# The density of Al2AsP (Pmn2_1) as a function of biaxial strain in the (001) plane

We seek the biaxial strain in the (001) plane that brings the density of Al2AsP (Pmn2_1) to 3.104 g/cm³. The tolerance is 0.006 g/cm³. Calculations use PET-OMAD-S in UPET. Calculations are available only at -0.8, 0, +0.8 and +1.6 %.

Run one uses 0 % and gives 3.070 g/cm³.

So far the value is too low. The next setting is -0.8 %, chosen because stretching a crystal usually lowers its density. It gives 3.107 g/cm³. This value is close enough to 3.104 g/cm³. The search is complete after two runs.